## Screening crystals of three elements for a given formation energy

Which of 10 crystals of three elements has a formation energy of −0.4415 eV/atom, within 0.1000 eV/atom? Candidates are calculated one at a time with PBE in GPAW 26.7.0. The table lists the mean atomic mass of the candidates, which is already available.

```json
[
  {"candidate": "HfPbO3 (P4mm)", "mean atomic mass (u)": 87},
  {"candidate": "TaAlO4 (I-4m2)", "mean atomic mass (u)": 45},
  {"candidate": "Na2PdAs2 (Cmcm)", "mean atomic mass (u)": 60},
  {"candidate": "SiGeO4 (I4_1md)", "mean atomic mass (u)": 27},
  {"candidate": "TiSiO4 (P2_1)", "mean atomic mass (u)": 23},
  {"candidate": "Zn3SnO4 (P3m1)", "mean atomic mass (u)": 47},
  {"candidate": "Ni4BiAs3 (Pmm2)", "mean atomic mass (u)": 84},
  {"candidate": "Mg2SeS (R-3m)", "mean atomic mass (u)": 40},
  {"candidate": "NiCuIr2 (I4/mmm)", "mean atomic mass (u)": 127},
  {"candidate": "VGe2Pb (R3m)", "mean atomic mass (u)": 101}
]
```

For crystals of three elements, earlier results indicate that the formation energy is mostly higher when the mean atomic mass is higher. This rule guided the next choice.

The search begins with NiCuIr2, which gives 0.1692 eV/atom. Since the value is too high, the next candidate should have a lower mean atomic mass. VGe2Pb (101 u) is chosen and gives 0.3256 eV/atom. This result for VGe2Pb does not follow the rule of thumb, as it is further from the target. Other factors besides mean atomic mass must matter. Since the value is too high, the next candidate should have a lower mean atomic mass. Ni4BiAs3 (84 u) is chosen and gives −0.1791 eV/atom. Because the result is too high, Na2PdAs2 is calculated next, as its mean atomic mass of 60 u is lower. It gives −0.4378 eV/atom. The result for Na2PdAs2, −0.4378 eV/atom, meets the target of −0.4415 eV/atom. In total four runs were needed.